# Matching a wanted mean nearest-neighbour distance within crystals of space group Pmm2

Target: a mean nearest-neighbour distance of 2.533 Å within 0.030 Å, among 14 crystals of space group Pmm2. Each candidate is calculated in turn with PBEsol in VASP 6.6.1.

Already known for all candidates is the mean atomic mass:

```
candidate       mean atomic mass (u)
GaCu6Sb                           72
Al3GaSbAs3                        62
NiCu3                             62
Al5InSb2As4                       66
Al4SbAs2N                         49
AlGaAsN                           46
CoNi2Cu6Pt3                       95
Ge4TeSe2S                         76
ZrTiSi2                           49
CuAgSn2                          102
ZnCu3O4                           40
Hf3Si2Ge2SnO16                    46
Ca2Mg2As2IBr                      61
Sr2ZrTiO6                         41
```

Earlier results for crystals of space group Pmm2 show that a higher mean atomic mass mostly goes with a larger mean nearest-neighbour distance. This guides the choice among the candidates.

For AlGaAsN, the first candidate, the mean nearest-neighbour distance is 2.091 Å.

This is too low, so a crystal with a higher mean atomic mass comes next: Ge4TeSe2S, with 76 u. It gives 2.654 Å.

The last two results, joined by a straight line, reach the target at a mean atomic mass of about 70 u. Of the remaining crystals, GaCu6Sb with 72 u is closest. It gives 2.569 Å.

A linear estimate from the last two results places the target near a mean atomic mass of 70 u. The closest remaining candidate is Al5InSb2As4, at 66 u, giving 2.525 Å.

The result is within the tolerance, and this crystal is the one sought.